The aim was to find the biaxial strain in the (111) plane that brings the density of Li2O (antifluorite) to 2.06 g/cm³, within 0.01 g/cm³. The calculations used r2SCAN in VASP. The calculations are limited to -2, -1, 0, +1 and +2 %.

The starting point was 0 %, which gave 2.09 g/cm³.

So far the result is too high. It is known that stretching a crystal usually lowers its density. The search therefore moves to +2 %. There the value is 2.03 g/cm³.

Drawing a straight line through the last two results gives about +1.0 % for the target. The closest setting available, +1 %, gave 2.06 g/cm³.

This lies within the tolerance of the target value. No further runs are needed.